**The thickness of a film with (100) faces at which Si2SnC3 (Imm2) attains a given mean nearest-neighbour distance**

The question is at which thickness of a film with (100) faces the mean nearest-neighbour distance of Si2SnC3 (Imm2) reaches 1.8625 Å, within 0.0010 Å. Calculations with PET-MAD-S 1.6 in UPET answer it. Calculations are available only at 4.9, 6.5, 8.1 and 9.7 Å.

The initial run at 9.7 Å yields 1.8891 Å. The value from the first run, made at an extreme setting, exceeds the target. With the search thus confined to one side, 6.5 Å follows and gives 1.8618 Å. The search thus ends after two runs, the target of 1.8625 Å being met within the tolerance.